The aim is to find the biaxial strain in the (010) plane at which the mean nearest-neighbour distance of MgCdF4 (Cmmm) reaches 2.10 Å, within 0.01 Å. Calculations with PBE in VASP 6.6.1 are used to answer this. Calculations are available only at -3, -1.5, 0, +1.5 and +3 %, so the question can be answered only for these settings.

The first run, at −1.5 %, gives 2.03 Å. Given that stretching a crystal usually moves its atoms apart, and that the present value is too low, the setting +1.5 % follows. Its result is 2.08 Å. The last two runs, joined by a straight line, point to roughly +2.7 %. Since +3 % is the nearest setting available, it is calculated next and gives 2.10 Å. The result is close enough to the target value of 2.10 Å, so the search ends after three runs.

Listed in the table that follows are all of the runs discussed above, from first to last.

| strain (%) | mean nearest-neighbour distance (Å) |
|---|---|
| −1.5 | 2.03 |
| 1.5 | 2.08 |
| 3 | 2.10 |